Using PBE+D3 in SIESTA, we work through 8 crystals that contain tellurium, one at a time, in search of an effective electron mass of 0.12 mₑ within 0.01 mₑ. A relaxation with PBEsol provides the crystal structures used here. The following table shows the band gap of each candidate, taken from earlier calculations.

```
candidate           band gap (eV)
MgZn2Cd2Te5 (Imm2)          1.310
MgCd3Te4 (P-43m)            1.252
AlInHgTe4 (I-4)             1.175
CdTe (zinc blende)          0.840
Mg3CdTe4 (P-43m)            2.045
MgCdTe2 (P-4m2)             1.642
Zn4TeSeS2 (P3m1)            0.683
MgTe (zinc blende)          2.589
```

Earlier results establish a rule that holds for crystals that contain tellurium: the band gap and the effective electron mass mostly rise together. This rule steers the search.

The search starts at MgTe, whose effective electron mass is 0.18 mₑ.

The result is too high. A smaller band gap points to MgCdTe2, with 1.642 eV, and the calculation gives 0.13 mₑ.

The calculation for MgCdTe2 gives 0.13 mₑ, which meets the target. The search takes two runs.